# Finding a crystal with a given elastic constant C12 among crystals of space group R-3m that contain nitrogen

I wanted to find which of 11 crystals of space group R-3m that contain nitrogen has an elastic constant C12 of 136 GPa, within 3 GPa, calculating the elastic constant C12 for one candidate at a time with SevenNet-0 in SevenNet 0.13.0.

The table below gives the mean nearest-neighbour distance of each candidate, taken from earlier calculations.

| candidate | mean nearest-neighbour distance (Å) |
|---|---|
| Sc3InN4 | 2.263 |
| Y3AlN4 | 2.341 |
| Zr2Ti2VN5 | 2.187 |
| Y3GaN4 | 2.366 |
| ScAlN2 | 2.132 |
| Ti4NbN5 | 2.135 |
| Sc3GaN4 | 2.214 |
| Ba2IN | 3.047 |
| TaNb4N5 | 2.183 |
| Sc3AlN4 | 2.189 |
| Zr3Sn3N8 | 2.144 |

I guide the choice by a trend seen in earlier results for crystals of space group R-3m that contain nitrogen: those with a larger mean nearest-neighbour distance mostly have a lower elastic constant C12.

My first calculation was for Zr2Ti2VN5. It gave 153 GPa. The result is above the target. Next came Sc3GaN4, with a larger mean nearest-neighbour distance of 2.214 Å, which gave 155 GPa. For Sc3GaN4 the value moved the wrong way, so the mean nearest-neighbour distance is only a rough guide. The search continued. Since the value exceeds the target, I took Y3AlN4, whose mean nearest-neighbour distance is larger at 2.341 Å. The result was 138 GPa. This crystal is the one I was looking for.